# Tuning the band gap of Re3S4Cl (P-1) by biaxial strain in the (001) plane

This section determines the biaxial strain in the (001) plane at which the band gap of Re3S4Cl (P-1) reaches 1.24 eV, within 0.01 eV. The answer is obtained from PBE+D3(BJ) calculations in VASP. The available runs are restricted to the settings -3, -1.5, 0, +1.5 and +3 %.

A first calculation at +3 % gives 1.27 eV. Because the initial run was made at the extreme setting and its value was too high, the search could continue in one direction only. At +1.5 % the value is 1.24 eV. With this result the target of 1.24 eV is met within the tolerance, and the search ends.